This search looks for the thickness of a film with (10-10) faces at which the mean nearest-neighbour distance of ThRh2 (P6_3/mmc) comes to 2.71 Å, within 0.01 Å, using r2SCAN in the unnamed plane-wave code. Only the settings 4, 8.1, 12.1 and 16.2 Å are available for runs.

At 8.1 Å, the first calculation yields 2.65 Å. The first result falls short of the target, but one point does not fix the direction. A run at 12.1 Å gives 2.68 Å. We keep the direction and extend the step to 16.2 Å. The result is 2.71 Å. With the result inside the tolerance around the target of 2.71 Å, the search finishes after three runs.